The aim was a minimum direct gap of 4.051 eV for CdCO3 (R-3c), within 0.006 eV, by varying the biaxial strain in the (10-10) plane. Calculations used MS2 in VASP. Structural relaxation had been done with r2SCAN before these calculations. Only -1.5, -0.75, 0, +0.75 and +1.5 % are available as settings for the runs.

A first calculation at 0 % yields 4.014 eV. The value falls short of the target. A second run at −1.5 % gives 4.053 eV. This lies within the tolerance, which ends the search after two runs.